### On the maximum zone-centre phonon frequency without LO shift of crystals that contain arsenic and the choice of a crystal with a set value

To find which of 16 crystals that contain arsenic reaches a maximum zone-centre phonon frequency without LO shift of 641 cm⁻¹ to within 10 cm⁻¹, candidates were calculated in turn using r2SCAN as implemented in the unnamed code.

For each candidate, the mean nearest-neighbour distance had already been calculated. These values are as follows.

```
candidate,structure,mean nearest-neighbour distance (Å)
Al4As3P,Amm2,2.42
Ti2AsC,R-3m,2.29
In7Sb2As4P,R3m,2.65
ZnTlAsSe,R3m,2.52
Ga2In4Sb3As3,P3m1,2.64
Si3As4,P31c,2.36
Al3GaAsP3,Pmm2,2.38
AlB3As4,P-43m,2.16
ScAs,rock salt,2.74
AlGa5As2P4,P3m1,2.35
Al2AsP,R-3m,2.56
RhAs2,P2_1/c,2.44
V3As,Pm-3n,2.42
BeSnAs2,I-42d,2.36
Al2Ga2Sb3As,R3m,2.58
In2AsN,R3m,2.30
```

For crystals that contain arsenic, earlier calculations indicate that the maximum zone-centre phonon frequency without LO shift is mostly lower where the mean nearest-neighbour distance is larger. The search made use of this.

The search begins with BeSnAs2, which gives 517 cm⁻¹. This is too low, so a crystal with a smaller mean nearest-neighbour distance is taken next: Ti2AsC, with a mean nearest-neighbour distance of 2.29 Å. It gives 560 cm⁻¹. Drawing a straight line through the last two points suggests a mean nearest-neighbour distance of roughly 2.16 Å, and AlB3As4, at 2.16 Å, is the closest candidate left. Its value is 642 cm⁻¹. Its result meets the target of 641 cm⁻¹ within the tolerance, which identifies it as the crystal sought.